## Search over biaxial strain in the (001) plane for a chosen strain normal to the plane of ScZrGa2 (Pmmm)

The question for this entry: at which biaxial strain in the (001) plane does the strain normal to the plane of ScZrGa2 (Pmmm) reach 2.35 %, within 0.20 %? We answer it with MACE-MPA-0 calculations in MACE 0.3.16. Runs are possible only at -2, -1, +1 and +2 %.

A first calculation at +2 % yields -1.72 %. The value so far is too low. Since a crystal that is stretched in a plane usually gets thinner across it, the next setting to try is -1 %, which gives 1.10 %. The linear estimate from the two latest results is about -2.3 %. At -2 %, the nearest available setting, the result is 2.39 %. The result lies within the tolerance, and we stop the search at this point.